Using optB88-vdW in CP2K 2026.2, we searched for the biaxial strain in the (0001) plane at which the band gap of GeBi2Sb2Te7 (P3m1) came to 0.401 eV, within 0.007 eV. The only settings at which runs could be carried out were -2.4, -1.6, -0.8 and 0 %.

The search began at 0 %, with a result of 0.360 eV. Since the first run had been at the end of the available settings and its value was too low, the remaining candidates all lay on one side. Running −1.6 % next gave 0.452 eV. A straight line through the last two runs reached the target at about −0.71 %. The nearest available setting was −0.8 %, which gave 0.405 eV. This result was close enough to the target of 0.401 eV, and the search was stopped after three runs.